We look for a crystal with a minimum direct gap of 3.607 eV within 0.100 eV among 9 crystals that contain germanium. Each candidate gets its own PBE calculation in Quantum ESPRESSO. We take the crystal structures from an earlier relaxation with LDA. For each candidate, the mean atomic mass is already known:

| candidate | structure | mean atomic mass (u) |
|---|---|---|
| Ge5SnN8 | R-3m | 42.42 |
| Si3GeO8 | P3m1 | 23.74 |
| Si2GeN4 | Pm | 26.40 |
| GeO2 | P3_221 | 34.88 |
| Zn4Si3GeN8 | P-4 | 33.15 |
| SiGeO4 | Pmn2_1 | 27.45 |
| YTaGe2O6 | Fm-3m | 51.11 |
| HfSiGeSnO8 | I-4m2 | 43.83 |
| GeSnO4 | Pmn2_1 | 42.56 |

Among crystals that contain germanium, a higher mean atomic mass mostly goes with a smaller minimum direct gap, according to earlier results. This guides our choice of candidates.

We start with HfSiGeSnO8, which gives 2.596 eV.

Too low, so we turn to a lower mean atomic mass and pick GeO2 (34.88 u). The result is 3.675 eV.

GeO2 meets the target with 3.675 eV, after two runs.